# Locating the biaxial strain in the plane normal to [110] at which MgO (rock salt) attains a given band gap

The task is to find the biaxial strain in the plane normal to [110] that brings the band gap of MgO (rock salt) to 4.22 eV within 0.03 eV. To this end, calculations were performed with PBEsol in the unnamed plane-wave code. The runs are restricted to -2.34, -1.63, 0 and +1.98 %, and no other settings are available.

The initial run was made at 0 % and produced 4.62 eV. The result lies above the target. Since one run alone does not indicate the direction of change, a further calculation was performed at -1.63 %. It gave 4.77 eV. The last step went in the wrong direction, so the next run was made on the other side, at +1.98 %. It gave 4.22 eV. The search is therefore complete, having required three runs in total.